## Search among crystals of space group Pm-3m for a given heat capacity at 300 K

Target: a heat capacity at 300 K of 23.24 J/(K·mol of atoms), within 0.20 J/(K·mol of atoms), among 13 crystals of space group Pm-3m. Each candidate is calculated in turn with PBEsol in VASP.

Each candidate's mean nearest-neighbour distance, as obtained in earlier calculations, is given in the table.

| candidate | mean nearest-neighbour distance (Å) |
|---|---|
| MgZn3O4 | 2.13 |
| BaSr3Te4 | 3.35 |
| Ca4Se3S | 2.91 |
| K8SeS3 | 3.20 |
| La4P3S | 2.97 |
| Mg3PbSe4 | 2.84 |
| La4PSe3 | 3.00 |
| La3PbTe4 | 3.21 |
| Y4AsP3 | 2.82 |
| Y4P3S | 2.78 |
| CaCd3F8 | 2.34 |
| ScZr3N4 | 2.27 |
| Zr3InN4 | 2.30 |

Earlier results for crystals of space group Pm-3m show that those with a larger mean nearest-neighbour distance mostly have a higher heat capacity at 300 K, which guides the choice. Ca4Se3S comes first and gives 24.09 J/(K·mol of atoms). The result is too high. Next is Y4AsP3, whose mean nearest-neighbour distance is smaller (2.82 Å), giving 23.27 J/(K·mol of atoms). With the target of 23.24 J/(K·mol of atoms) met within tolerance, this crystal ends the search. In total, two runs were made.